**Determination of the strain along [100] under uniaxial stress that sets the minimum direct gap of LiTi2BiO6 (Pmm2)**

Question: at which strain along [100] under uniaxial stress does the minimum direct gap of LiTi2BiO6 (Pmm2) reach 3.46 eV, within 0.01 eV? Calculations with rSCAN in GPAW 26.7.0 are used to answer it. Structural relaxation was done in advance, with PBE. The settings at which a run can be performed are -1.2, 0, +1.2 and +2.4 %, and no intermediate values are available.

A first calculation at 0 % gives 3.50 eV. Too high. A second run at +2.4 % is needed to see which way the value moves. It gives 3.55 eV. The last two runs define a straight line that meets the target at about −1.9 %. At −1.2 %, the nearest setting available, the result is 3.46 eV. That lies within the tolerance, so no further run is needed. Total: three runs.